Which pressure gives BaZrAl2O6 (R32) a lattice parameter a of 5.3375 Å? A result within 0.0020 Å counts as a hit. Runs are made with PBEsol in GPAW. The calculations can be done only at 0, 1.5, 3 and 4.5 GPa.

We begin with 0 GPa. This gives 5.3501 Å. Our value is too high. It is known that pressure usually shortens the lattice parameters. This points to 1.5 GPa as the next setting. With 1.5 GPa, the value is 5.3370 Å. This result matches 5.3375 Å within the tolerance. So the search is complete.